At which strain along the line at right angles to a shortest lattice vector under uniaxial stress does the mean nearest-neighbour distance of PtSe2 (single layer) reach 2.4997 Å, to within 0.0003 Å? We answer this with PBEsol calculations in VASP. We can run the calculations at -2.4, -1.2, 0, +1.2 and +2.4 %, and at no other settings.

We start at 0 % and obtain 2.4990 Å.

So far the result is too low, and stretching a crystal usually moves its atoms apart. That points to +1.2 % as the next setting. It gives 2.4997 Å.

This is within the tolerance, so the search ends here.